### A crystal with a set surface energy among films that contain selenium

11 films that contain selenium are candidates. Target surface energy: 0.275 J/m², within 0.010 J/m². Each is calculated in turn with MACE-MPA-0 in MACE 0.3.16.

Earlier calculations give the mean nearest-neighbour distance of each candidate:

| candidate | crystal structure | film | mean nearest-neighbour distance (Å) |
|---|---|---|---|
| LiGaSe2(110) | I-42d | 10.4 Å | 2.428 |
| Pb3Se2S(11-20) | P-3m1 | 8.5 Å | 2.822 |
| HgSe(110) | zinc blende | 15.5 Å | 2.674 |
| ZnCd2TeSe2(11-20) | P3m1 | 4.4 Å | 2.550 |
| Ga2In3Te3Se2(100) | C2/m | 9.5 Å | 2.754 |
| Cd2Hg3Te3Se2(010) | Cm | 4.6 Å | 2.692 |
| Pb6SeS5(100) | C2/m | 19.2 Å | 2.878 |
| Zn5TeSe4(100) | I-4m2 | 8.3 Å | 2.462 |
| Ni3Se4(110) | C2/m | 3.5 Å | 2.314 |
| FeSe2(100) | Pnnm | 7.0 Å | 2.271 |
| CdHg2Te2Se(11-20) | P3m1 | 9.2 Å | 2.743 |

The choice is guided by earlier results for films that contain selenium: where the mean nearest-neighbour distance is larger, the surface energy is mostly lower.

Start with Cd2Hg3Te3Se2(010). Its surface energy is 0.105 J/m². The value lies below the target, and a candidate with a smaller mean nearest-neighbour distance is taken: ZnCd2TeSe2(11-20) (2.550 Å), which gives 0.197 J/m². Linear estimate from the last two results: mean nearest-neighbour distance about 2.430 Å. Closest remaining is LiGaSe2(110), at 2.428 Å, giving 0.381 J/m². The last two results, joined by a straight line, reach the target at a mean nearest-neighbour distance of approximately 2.498 Å. The next candidate is therefore Zn5TeSe4(100) (2.462 Å), giving 0.273 J/m². That meets the target. The search ends with this crystal after four runs.